Sought here is the share of Zr replaced by Hf that gives BaZr2SnO6 (Pmm2) a lattice parameter c of 4.1679 Å within 0.0030 Å. The values come from PBEsol in VASP 6.6.1. Runs are possible only at 0, 25, 50, 75 and 100 %.

The search begins at 0 %, with a result of 4.2124 Å. Too high: that was the outcome of the first run, made at the end of the available range. With the search now confined to one side, 25 % is tried next and gives 4.1957 Å.

Following a straight line through the last two runs leads to about 67 %. At 75 %, nearest to that, the result is 4.1668 Å. The target of 4.1679 Å is met within the tolerance, and the search is complete after three runs.

Below, the runs appear in the sequence in which they were carried out.

```
share replaced (%)	c (Å)
0	4.2124
25	4.1957
75	4.1668
```